Among 14 crystals of space group C2/m, a crystal with a minimum direct gap of 1.9 eV, within 0.1 eV, was sought by calculating the minimum direct gap of one candidate after another with LDA in SIESTA.

Values of the formation energy from earlier calculations are available for all candidates and are given in the table.

| candidate | formation energy (eV/atom) |
|---|---|
| YSc2InN4 | -1.8784 |
| In2Ge2O7 | -1.8410 |
| Sr2ZrSnO6 | -3.2412 |
| Sr2HfSnO6 | -3.3548 |
| GaTe | -0.3116 |
| Pb4Te3Se | -0.4363 |
| ZnSiO3 | -2.4686 |
| Hf2Zn2GeO8 | -2.6996 |
| Sc2Ge2O7 | -2.8407 |
| HfTi3O8 | -3.7269 |
| AlGa2Ag3O6 | -1.8564 |
| AgBiO2 | -0.8934 |
| Sr2TiSnO6 | -3.1732 |
| SiO2 | -3.0025 |

Among crystals of space group C2/m, a higher formation energy has in earlier results mostly gone with a smaller minimum direct gap, which served as a guide in choosing the next candidate. A calculation for Sc2Ge2O7, the first candidate, yields 4.3 eV. This is too high, so a crystal with a higher formation energy is taken next: AgBiO2, with a formation energy of -0.8934 eV/atom. It gives 1.7 eV. The value being too low, the search turns to In2Ge2O7, which has a lower formation energy (-1.8410 eV/atom). Its calculated value is 1.9 eV. Its result meets the target of 1.9 eV within the tolerance, which identifies it as the crystal sought.